**Candidate search for a given electron affinity among films that contain bromine**

Among 8 films that contain bromine, one with an electron affinity of 3.66 eV ± 0.10 eV is sought. Each candidate is calculated in turn, using PBEsol in GPAW. All crystal structures come from a prior relaxation with PBE.

Previously calculated band gaps of the candidates are as follows.

```
candidate        crystal structure                     film  band gap (eV)
Cd2AsBr(11-20)                P3m1                    4.5 Å           1.88
CuAgBr2(11-20)                P3m1                    8.3 Å           1.24
ZnHgBiBr(11-20)               P3m1                    9.4 Å           0.49
Li4BrCl3(10-10)                  –  14 Å, Br at the surface           4.72
Ca2BrF3(111)                     –  13 Å, Br at the surface           4.16
Li2BrCl(110)                P4/mmm                   16.0 Å           5.34
CsKBr2(11-20)                 R-3m                    9.9 Å           3.79
Rb2SnBr6(111)                Fm-3m                    6.4 Å           1.67
```

For films that contain bromine, earlier results indicate that electron affinities mostly fall as band gaps rise. Candidates are chosen accordingly. Candidate 1, CsKBr2(11-20): electron affinity 1.69 eV. That is too low. Next comes a crystal with a smaller band gap: CuAgBr2(11-20), at 1.24 eV. It gives 4.09 eV. The last two results, joined by a straight line, place the target near a band gap of 1.70 eV. Rb2SnBr6(111), with 1.67 eV, is closest of those left. Result: 4.68 eV. Rb2SnBr6(111) moves the value away from the target. The rule of thumb fails here, and band gap is not the only factor. The search continues. A candidate with a larger band gap should bring the value down. The next one is Cd2AsBr(11-20), whose band gap is 1.88 eV, and it gives 3.62 eV. This crystal matches the target of 3.66 eV. The search ends after four runs.